The question is at which share of W replaced by Mo the formation energy of WO3 (P6/mmm) reaches −2.2772 eV/atom, within 0.0200 eV/atom. I answered it with r2SCAN calculations in the unnamed plane-wave code. The choice is limited to 0, 33.3, 66.7 and 100 %, so any answer has to be one of those.

I started at 33.3 %, which gives −2.1627 eV/atom. Too high, but a single run doesn't show the trend. A second run at 66.7 % gives −2.0602 eV/atom. The change went the wrong way, so the next setting is 0 %, on the other side, giving −2.2661 eV/atom. That is within the tolerance, so the search stops here.

For reference, here are all the runs described above, in the order they were made:

\begin{tabular}{lr}
\hline
share replaced (\%) & formation energy (eV/atom) \\
\hline
33.3 & -2.1627 \\
66.7 & -2.0602 \\
0 & -2.2661 \\
\hline
\end{tabular}